Which of 13 crystals that contain boron has a band gap of 2.2 eV, within 0.1 eV? We calculate the band gap for one candidate at a time, with LDA in GPAW. PBE+D3(BJ) provides the relaxed structures. The calculations here start from them. The table gives the known mean atomic mass of each candidate.

| candidate | structure | mean atomic mass (u) |
|---|---|---|
| InB3N4 | P-6m2 | 25.4 |
| AlBSbN | Pmm2 | 43.4 |
| Al3B5As8 | Pm | 45.9 |
| AlGa2B3N6 | P3m1 | 23.6 |
| GaB5P2N4 | Cm | 20.1 |
| AlB3N4 | Pmm2 | 14.4 |
| AlB5N6 | P-62m | 13.8 |
| MgB2I8 | P-3m1 | 96.5 |
| Al2GaBN4 | Pmm2 | 23.8 |
| B7SbN8 | P-6m2 | 19.3 |
| AlB3PN3 | Pmm2 | 16.6 |
| AlB2As3 | P-6m2 | 45.6 |
| AlB5N6 | Amm2 | 13.8 |

The choice follows a trend from earlier results for crystals that contain boron: a higher mean atomic mass mostly comes with a smaller band gap.

Candidate one is B7SbN8. The calculation gives 0.0 eV. The value falls short. We choose AlB5N6 (P-62m), whose mean atomic mass of 13.8 u is lower. The calculation yields 3.7 eV. A straight line through the last two results puts the target at a mean atomic mass of about 16.0 u. AlB3PN3 comes nearest among those left, with 16.6 u. It gives 1.4 eV. This is too low. So we pick a crystal with a lower mean atomic mass: AlB3N4, with 14.4 u. It gives 2.2 eV. That matches the target of 2.2 eV, and we stop here after four runs.